The aim is to find the pressure at which TaNb4N5 (R-3m) has a lattice parameter c of 37.722 Å, to within 0.010 Å. Calculations were performed with PBEsol using VASP 6.6.1. The search is restricted to the computed settings, namely 0, 1.5, 3, 4.5 and 6 GPa.

Starting at 0 GPa, the value obtained is 37.898 Å.
As pressure usually shortens the lattice parameters, and the value obtained so far was too high, the search continued with 1.5 GPa. The result was 37.835 Å.
On a straight line through the last two results, the target lies at approximately 4.2 GPa. At 4.5 GPa, the closest available setting, the value is 37.725 Å.
This value lies within the tolerance of the target, and the search stops after three runs.